The goal was to identify which of 10 crystals of two elements has a band gap of 2.21 eV to within 0.08 eV. For this purpose, the band gap was calculated with rev-vdW-DF2 in VASP 6.6.1, one candidate after another. The crystal structures used in these calculations had been relaxed beforehand with r2SCAN+D3(BJ). The mean atomic mass of each candidate is already known and is listed in the following table.

<table>
<tr><th>candidate</th><th>structure</th><th>mean atomic mass (u)</th></tr>
<tr><td>Se2C</td><td>rutile</td><td>57</td></tr>
<tr><td>HC2</td><td>P2_1/c</td><td>8</td></tr>
<tr><td>Te2C</td><td>rutile</td><td>89</td></tr>
<tr><td>GeSe2</td><td>C2/c</td><td>77</td></tr>
<tr><td>BiI</td><td>C2/m</td><td>168</td></tr>
<tr><td>InTe</td><td>R3m</td><td>121</td></tr>
<tr><td>BiBr</td><td>C2/m</td><td>144</td></tr>
<tr><td>CS2</td><td>rutile</td><td>25</td></tr>
<tr><td>InSe</td><td>R3m</td><td>97</td></tr>
<tr><td>Te2C</td><td>Pbcn</td><td>89</td></tr>
</table>

Among crystals of two elements, earlier results indicate that a higher mean atomic mass is mostly accompanied by a smaller band gap. This relation was used to select the next candidate.

1. The initial calculation, for BiI, gives 0.68 eV.
2. This is below the target, so we turned to a crystal with a lower mean atomic mass, namely Te2C (rutile) (89 u), which gives 1.08 eV.
3. The value falls short of the target, and we therefore selected CS2, whose mean atomic mass of 25 u is lower. Its calculation gives 2.84 eV.
4. A straight line through the last two results puts the target at a mean atomic mass of about 48 u. Of the candidates left, Se2C comes nearest, with 57 u. It gives 2.17 eV.

The crystal thus meets the target of 2.21 eV within the tolerance and is the one the search was aimed at.